**Finding the biaxial strain in the (001) plane that gives In2SeS (Pm) a chosen band gap**

The question is at which biaxial strain in the (001) plane the band gap of In2SeS (Pm) reaches 0.49 eV. A tolerance of 0.04 eV is allowed. Calculations with LDA in GPAW 26.7.0 answer it. A separate relaxation with PBE+D3(BJ) gave the crystal structures. The search is limited to the settings -2.4, -1.2, 0 and +2.4 %.

A run at 0 % comes first. It returns 0.26 eV.

Too low. A single run cannot show the direction. The next run is at −1.2 %. It yields 0.49 eV. The target of 0.49 eV is met within the tolerance. The search stops here.